The question was which of 15 crystals that contain barium has a density of 6.93 g/cm³, to within 0.10 g/cm³. I calculated the density for one candidate at a time with PBEsol+D3(BJ) in SIESTA 5.4.2.

The mean atomic mass of each candidate, which was already available, is shown in the table that follows.

| candidate | mean atomic mass (u) |
|---|---|
| BaBiS2F (P4/nmm) | 86 |
| BaBiBrO2 (I4mm) | 92 |
| BaF2 (fluorite) | 58 |
| Ba2MgO3 (P-3m1) | 58 |
| Ba2AgSbO6 (I4/m) | 60 |
| Ba2Na2H3F3 (P-4m2) | 38 |
| BaSrPb2O6 (Imm2) | 74 |
| BaZnC2O6 (R-3m) | 32 |
| BaSrGe2O6 (Fm-3m) | 47 |
| BaAlSiH (P3m1) | 48 |
| Ba2PbO4 (I4/mmm) | 78 |
| BaSrAgSbO6 (I-4) | 55 |
| BaMgC2O6 (R-3m) | 28 |
| BaCdC2O6 (R-3m) | 37 |
| BaSi6N8 (Imm2) | 28 |

For crystals that contain barium, previous results suggest that where the mean atomic mass is higher, the density is mostly higher too. I let that guide the search.

I started with Ba2MgO3, which came out at 5.85 g/cm³.

The value falls short, which calls for a higher mean atomic mass. BaSrPb2O6, with 74 u, gave 7.99 g/cm³.

Drawing a straight line through the two latest results gives about 66 u for the mean atomic mass. Ba2AgSbO6, at 60 u, is the nearest of the remaining crystals, and its result was 6.99 g/cm³.

This crystal fits the target, so no further candidates needed checking.